The search is for a crystal among 13 crystals that contain tellurium whose Debye temperature is 232.85 K, within 8.00 K. Candidates are calculated one at a time with MACE-MPA-0 in MACE.

Below, each candidate is listed with its mean atomic mass, which is already known.

| candidate | structure | mean atomic mass (u) |
|---|---|---|
| YBiTeO2 | I4mm | 91.5 |
| Ta3SnTe6 | P6_3/mcm | 142.7 |
| NaTe2O6 | Fd-3m | 41.6 |
| MgCr4Te8 | R-3m | 96.4 |
| Ni4Te3Se | P-6m2 | 87.1 |
| MnCrTe2 | Imm2 | 90.5 |
| ZrHf3Te2S2O4 | P1 | 84.2 |
| Ta3Te4 | P6_3/m | 150.5 |
| MgZnCd2Te2Se2 | P1 | 91.0 |
| Mg4Te2SeS | P3m1 | 57.9 |
| FeTeS | P2_1/c | 71.8 |
| Ge4TeS3 | R3m | 64.3 |
| Mg4TeSe3 | R3m | 57.7 |

The choice of candidates rests on earlier results for crystals that contain tellurium: in these, a higher mean atomic mass usually comes with a lower Debye temperature.

The first candidate is MgCr4Te8, whose Debye temperature comes out as 174.21 K. The result is too low. The next candidate therefore has a lower mean atomic mass: FeTeS, at 71.8 u, which gives 366.29 K. A linear estimate from the last two results places the target near a mean atomic mass of 88.9 u. The closest remaining candidate is MnCrTe2, at 90.5 u, which yields 215.87 K. The last two results, joined by a straight line, point to a mean atomic mass of about 88.4 u. The next candidate is Ni4Te3Se, whose mean atomic mass of 87.1 u comes closest, and it gives 231.29 K. This crystal meets the target, and the search ends after four runs.